The question for Ga4Sb3P (Amm2) is at which share of Ga replaced by In its lattice parameter a reaches 4.255 Å, within 0.020 Å. We answer it with MACE-MPA-0 calculations in MACE 0.3.16. We cannot choose the setting freely, because runs are possible only at 0, 25, 50, 75 and 100 %.

A first calculation at 100 % yields 4.561 Å.

Since the first run, made at the end of the range, gave a value that was too high, every setting that could lower it lies on the same side. We take 50 % next and find 4.413 Å.

That step was not large enough, although the direction was correct. At 0 %, further along, the result is 4.252 Å.

This agrees with the target within the tolerance, which concludes the search.